# Identifying a crystal with a target ionisation energy among films with (100) faces

Which of 10 films with (100) faces has an ionisation energy of 7.51 eV, within 0.10 eV? We calculated the ionisation energy with LDA in SIESTA, one candidate at a time. The crystal structures had previously been relaxed with PBEsol. The band gap of each candidate, known from earlier calculations, is listed in the following table.

| candidate | crystal structure | film | band gap (eV) |
|---|---|---|---|
| ZrO2(100) | P4_2/nmc | 5.4 Å | 2.5 |
| LiMnPO4(100) | I-4 | 12.1 Å | 1.3 |
| TaNO(100) | C2/m | 6.2 Å | 2.3 |
| SiGe3(100) | P-4m2 | 9.9 Å, H-capped | 1.0 |
| CsHF2(100) | I4/mcm | 9.2 Å | 6.5 |
| YAgTe2(100) | P-42_1m | 6.9 Å | 1.3 |
| Si3Ge2Sn(100) | Imm2 | 4.0 Å, H-capped | 1.5 |
| Mg3Zn2O5(100) | C2/m | 13.0 Å | 0.3 |
| MgZnO2(100) | Pmmn | 6.0 Å | 1.0 |
| SiO2(100) | Pna2_1 | 12.7 Å | 2.3 |

The choice of candidates was guided by earlier results for films with (100) faces, in which a larger band gap mostly goes with a higher ionisation energy. The first candidate, LiMnPO4(100), gives an ionisation energy of 5.72 eV. With the value below the target, the search moved to ZrO2(100), a crystal with a larger band gap (2.5 eV), which gives 4.92 eV. Contrary to the rule of thumb, the result for ZrO2(100) moved away from the target, indicating that the band gap is not the only factor. As the result falls short of the target, we turned to a crystal with a larger band gap, namely CsHF2(100) (6.5 eV), which yields 7.52 eV. This agrees with the target of 7.51 eV within the tolerance, so this crystal is the one sought, identified after three runs.